# Adjusting the pressure to set the mean nearest-neighbour distance of La2AlAs3 (P-6m2)

The task here is to find the pressure at which the mean nearest-neighbour distance of La2AlAs3 (P-6m2) comes to 2.879 Å, within 0.001 Å. We answer it by calculation with PET-OMAD-S in UPET. Only a discrete set of settings can be examined here, namely 0, 0.5, 1, 1.5 and 2 GPa.

We begin at 0 GPa and obtain 2.901 Å. The value so far is too high. Since pressure usually brings the atoms closer together, the next setting lies on the side that corrects this, and it is 1 GPa. It gives 2.885 Å. By a linear estimate from the two latest runs the target lies at about 1.37 GPa, so the next run is made at 1.5 GPa, the nearest setting available. It gives 2.878 Å. This is close enough to the target, and no further run is needed.